### Finding the biaxial strain in the (0001) plane for a target mean nearest-neighbour distance in TaSe2 (R-3m)

The task is to find the biaxial strain in the (0001) plane that gives TaSe2 (R-3m) a mean nearest-neighbour distance of 2.5972 Å. The result may differ from the target by 0.0009 Å. Each run uses r2SCAN+D3(BJ) in VASP. The only settings that can be computed are -1.6, -0.8, 0, +0.8 and +1.6 %.

A first calculation at +1.6 % yields 2.6015 Å. At this point the value is too high. The relevant fact is that stretching a crystal usually moves its atoms apart. This points to 0 % as the next setting. The run gives 2.5917 Å. Drawing a straight line through the last two results gives about +0.90 % for the target. The nearest setting available is +0.8 %. It yields 2.5966 Å. This value is close enough to 2.5972 Å. The search ends after three runs.